The biaxial strain in the (001) plane that gives Mg3Ru2 (P4_132) a chosen strain normal to the plane

For Mg3Ru2 (P4_132), the strain normal to the plane depends on biaxial strain in the (001) plane. The aim is a value of -0.5 %, within 0.1 %. The calculations are done with PBE in VASP 6.6.1. The settings at which a calculation may be performed are restricted to -1, -0.5, +0.5 and +1 %.

A first calculation at -1 % gives 1.0 %.

So far the result was too high. It is known that a crystal that is stretched in a plane usually gets thinner across it. That pointed to +0.5 % as the next setting. The run gave -0.5 %. This result is within the tolerance. In total the search used two runs.